## Selection of a crystal from crystals of space group C2/m by its density

The question is which of 11 crystals of space group C2/m has a density of 2.95 g/cm³, within 0.20 g/cm³. The density is calculated with LDA in VASP 6.6.1, one candidate at a time. For each candidate, the mean atomic mass is already known. It is given below.

| candidate | mean atomic mass (u) |
|---|---|
| La2AlGaS6 | 56.69 |
| CsK2Cl3 | 52.91 |
| Li2TaNbN4 | 42.97 |
| Li5CuCl6 | 25.91 |
| BiI | 167.94 |
| TiNbSi4 | 42.19 |
| Ta6AlSiB4 | 98.67 |
| Zr2SiGeO8 | 34.26 |
| Ti4ZnPt | 75.32 |
| Li3Cu2SbO6 | 30.47 |
| CaMgSe2 | 55.58 |

Among crystals of space group C2/m, a higher mean atomic mass mostly goes with a higher density. Earlier results show this. The search uses it as a guide.

The first calculation is for Ti4ZnPt. The result is 8.29 g/cm³. The last result is too high. A crystal with a lower mean atomic mass is next. This is Li5CuCl6, with a mean atomic mass of 25.91 u. It gives 2.81 g/cm³. This crystal matches the target of 2.95 g/cm³. The search is complete after two runs.